This report follows a search among 9 crystals that contain bismuth. The target is a minimum direct gap of 2.39 eV within 0.07 eV, and we calculate each candidate with LAK in VASP 6.6.1. We relax the crystal structures with r2SCAN+rVV10 before these calculations.

The following table gives the known mean atomic mass for each candidate.

| candidate | mean atomic mass (u) |
|---|---|
| PbBi2Te4 (R-3m) | 162 |
| Ba2TaBiO6 (Pmm2) | 76 |
| Ca2TaBiO6 (Pmm2) | 57 |
| Sn3Bi6Te11Se (Cm) | 147 |
| TaPb2BiO6 (Pmm2) | 90 |
| SnBiSbTe4 (R-3m) | 137 |
| GeBiSbTe4 (Cm) | 131 |
| CoBiS3 (C2/m) | 73 |
| TaSn2BiO6 (Pmm2) | 72 |

Earlier results for crystals that contain bismuth show that those with a higher mean atomic mass mostly have a smaller minimum direct gap, and this guides the choice.

1. The first candidate is CoBiS3, and its minimum direct gap comes out at 0.96 eV.
2. We are below the target and move to a lower mean atomic mass: Ca2TaBiO6, at 57 u, yields 2.42 eV.

This crystal is the one the search looks for, so it ends here.